We seek, among 10 crystals of space group R-3c, a crystal whose minimum direct gap equals 4.66 eV to within 0.20 eV. Each candidate is computed in turn with PBE in GPAW. The structures used here come from relaxations with r2SCAN.

Each candidate's mean atomic mass, available beforehand, is tabulated below.

\begin{tabular}{lr}
\hline
candidate & mean atomic mass (u) \\
\hline
ZnCO3 & 25.1 \\
NaNO3 & 17.0 \\
AgNO3 & 34.0 \\
LiNO3 & 13.8 \\
TaAgO3 & 67.4 \\
CdSe3C & 72.3 \\
NbCuO3 & 40.9 \\
CaCO3 & 20.0 \\
ZnCS3 & 34.7 \\
CdCO3 & 34.5 \\
\hline
\end{tabular}

Among crystals of space group R-3c, a higher mean atomic mass has mostly gone with a smaller minimum direct gap in earlier results. The choice of candidates follows this trend.

For CaCO3, the first candidate, the calculated minimum direct gap is 5.20 eV. Next is ZnCO3, whose mean atomic mass of 25.1 u is higher. Its result is 4.67 eV. ZnCO3 meets the target with 4.67 eV, after two runs.